Among 13 crystals of space group P3m1, we look for a mean nearest-neighbour distance of 1.8159 Å, give or take 0.0300 Å. The candidates are calculated one after another using RPBE in SIESTA 5.4.2. The candidates and their mean atomic mass, which is known in advance, are as follows.

```
candidate	mean atomic mass (u)
In3As2P	87.55
Al2SbP	51.67
MgZnO2	30.42
TiWN	81.90
MgSiN2	20.10
GaIn2As2P	80.03
Si2Ge	42.93
Si2Sn	58.29
B2SbP	43.59
Ga2SbP	73.05
In2SbP	95.59
ZnCd3Hg2Se5S	102.56
Zn2CdHgSe4	94.96
```

Among crystals of space group P3m1, a higher mean atomic mass has mostly gone with a larger mean nearest-neighbour distance in earlier results, which helps us decide what to try. For Zn2CdHgSe4, the first candidate, we obtain 2.5987 Å. Too high. We move to MgZnO2, whose mean atomic mass is lower at 30.42 u, and get 2.0235 Å. That is too high, so the next candidate should have a lower mean atomic mass: MgSiN2, with 20.10 u. It gives 1.8083 Å. With this result within the tolerance, we have found our crystal after three runs in total.